## On the strain along [0001] under uniaxial stress required for a given uniaxial stress of Ag3BO3 (R32)

This problem asks for the strain along [0001] under uniaxial stress that brings the uniaxial stress of Ag3BO3 (R32) to 0.573 GPa, within 0.100 GPa. Each run is a PBEsol calculation in VASP. Runs are possible at -2.4, -1.2, +1.2 and +2.4 %, and at no intermediate or other setting.

At -1.2 %, the first calculation yields -0.624 GPa. With the value too low, the choice of the next setting follows from physics: more stretching needs more tensile stress. The run at +1.2 % gives 0.506 GPa. This lies within the tolerance of the target value, and no further runs are needed.